The goal is a mean nearest-neighbour distance of 1.989 Å for Zr2HfTiO8 (C222), within 0.003 Å. We vary the biaxial strain in the (010) plane and calculate with PBEsol in VASP. Calculations are available only at -3, -1.5, 0, +1.5 and +3 %.

The search begins at 0 %, with a result of 2.005 Å.

The value so far is too high. Since stretching a crystal usually moves its atoms apart, the next run uses -3 %. It gives 1.970 Å.

A straight line through the last two points meets the target near -1.4 %. We take -1.5 %, the nearest setting, which gives 1.988 Å.

This value is close enough to 1.989 Å. The search is complete after three runs.